Dependence of the volume per atom of W3MoS8 (P-6m2) on the biaxial strain in the (0001) plane

For W3MoS8 (P-6m2), the biaxial strain in the (0001) plane is varied until the calculated volume per atom equals 17.793 Å³ within 0.030 Å³. All runs use GFN1-xTB in tblite 0.8.0. Calculations are available only at the settings 0, +0.75, +1.5 and +2.25 %.

The initial run is made at 0 % and gives 17.139 Å³. The value so far is too low. Since stretching a crystal usually gives it more volume, the next run used +1.5 %, which gave 17.570 Å³.

A straight line through the last two runs reaches the target at about +2.28 %. The nearest available setting is +2.25 %, which gives 17.785 Å³. That result is within the tolerance, and the search is complete after three runs.